### Searching among crystals of four elements for a chosen formation energy

Suppose we need a crystal with a formation energy of -0.79 eV/atom, within 0.05 eV/atom, from a set of 8 crystals of four elements. Calculations with PBEsol in CP2K are done for one candidate after another. Earlier calculations provide the mean nearest-neighbour distance of each candidate, and we list these values here.

| candidate | structure | mean nearest-neighbour distance (Å) |
|---|---|---|
| NbGaPb2O6 | P4/mmm | 2.13 |
| ZrMo2CN2 | I4/mmm | 2.13 |
| Ta2NbCN2 | Pm | 2.08 |
| Zr2Hf3SnO2 | C2 | 2.22 |
| ZrHfMo2Si2 | Pmc2_1 | 2.58 |
| Lu3GeN3O2 | Fmm2 | 2.02 |
| Ta3WC2N2 | Cm | 2.20 |
| BaSrTi2O6 | I4mm | 2.08 |

For crystals of four elements, a larger mean nearest-neighbour distance mostly goes with a higher formation energy, as earlier results show. We use this to choose among the candidates.

We begin with Lu3GeN3O2, which gives -1.92 eV/atom. This is too low, so we turn to a crystal with a larger mean nearest-neighbour distance: Zr2Hf3SnO2, with 2.22 Å. It gives -1.42 eV/atom. Since the result is too low, we move to ZrHfMo2Si2, whose mean nearest-neighbour distance of 2.58 Å is larger. Its result is -0.78 eV/atom. It matches the target of -0.79 eV/atom, and the search stops with this crystal.